Finding the pressure that gives ZnSe (wurtzite) a chosen band gap

In this part I wanted to find out at which pressure the band gap of ZnSe (wurtzite) reaches 1.394 eV, within 0.006 eV. To answer this I ran calculations with PBE in PySCF. Before these calculations, I had relaxed the crystal structures with PBEsol. The settings available to me were 0, 0.5, 1 and 2 GPa, and no others.

At 0 GPa, where I began, the value came out as 1.361 eV.

Since I had started at one end of the range and the result was too low, I could only move in one direction. I chose 1 GPa next, and it gave 1.421 eV.

From a linear estimate based on the last two runs, the target should be at about 0.55 GPa. I ran the closest available setting, 0.5 GPa, and got 1.391 eV.

That is close enough to the target of 1.394 eV, and the search ended after three runs.